For P (R-3m), the volume per atom is to be brought to 15.7 Å³ within 0.1 Å³ by choosing the biaxial strain in the (0001) plane. Runs use rev-vdW-DF2 in VASP 6.6.1. The available settings are -3, -2, -1 and 0 %, and no others.

At 0 %, the first calculation gives 16.1 Å³. So far the result is too high. It is known that stretching a crystal usually gives it more volume. The search therefore moves to −1 %, which gives 16.0 Å³. The last step went the right way but not far enough. Next is −2 %, which gives 15.9 Å³. Closer, but not there yet. Going on to −3 % gives 15.7 Å³. This is close enough, and the search ends.

Table of runs, in order of calculation.

```
strain (%)  volume per atom (Å³)
0                           16.1
−1                          16.0
−2                          15.9
−3                          15.7
```